The aim is to determine at which strain along [0001] under uniaxial stress the maximum zone-centre phonon frequency without LO shift of SiC (P6_3mc) reaches 879.69 cm⁻¹, within 2.00 cm⁻¹. This is addressed with calculations at the PBE level in the unnamed code. Calculations are available only at 0, +1, +2 and +3 %.

The search begins at 0 %, where the result is 895.62 cm⁻¹. A value that is too high at the very edge of the range leaves only one direction open. Accordingly, +2 % is tried next, with a result of 864.68 cm⁻¹. The last two results, joined by a straight line, point to about +1.0 %. The nearest available setting is used, at +1 %, and gives 880.33 cm⁻¹. With 880.33 cm⁻¹ at +1 %, the target is met. In total, three runs were needed.